Finding the strain along [0001] under uniaxial stress at which NaLiTa2O6 (R3) reaches a target density

In this protocol the strain along [0001] under uniaxial stress is varied until the density of NaLiTa2O6 (R3), calculated with MACE-MPA-0 in MACE 0.3.16, matches 6.862 g/cm³ within 0.005 g/cm³. Within the present set of calculations, the setting can take only the values -1.5, -0.75, 0, +0.75 and +1.5 %, and values in between are not accessible.

Starting at 0 %, we obtain 6.914 g/cm³. As the current result is too high and stretching a crystal usually lowers its density, the search continues on the side this indicates, with +0.75 %. That run gives 6.888 g/cm³.

From a straight line through the last two points, the target should lie at about +1.50 %. The closest setting that can be used is +1.5 %, which yields 6.861 g/cm³. This lies within the tolerance around the target of 6.862 g/cm³, so the search ends here after three runs.